Determination of the share of Ge replaced by Sn that yields a target lattice parameter c in SiGe3 (P-4m2)

This section determines the share of Ge replaced by Sn at which the lattice parameter c of SiGe3 (P-4m2) equals 5.77 Å to within 0.04 Å, using PBEsol calculations in VASP 6.6.1. The available runs are restricted to 0, 33.3, 50, 83.3 and 100 %, and no intermediate settings can be computed.

At 83.3 %, the first calculation yields 6.16 Å.

The value exceeds the target. Since one run does not indicate the direction of change, a second calculation is made at 33.3 %. It gives 5.80 Å.

The result is within the tolerance, so the search is complete after two runs.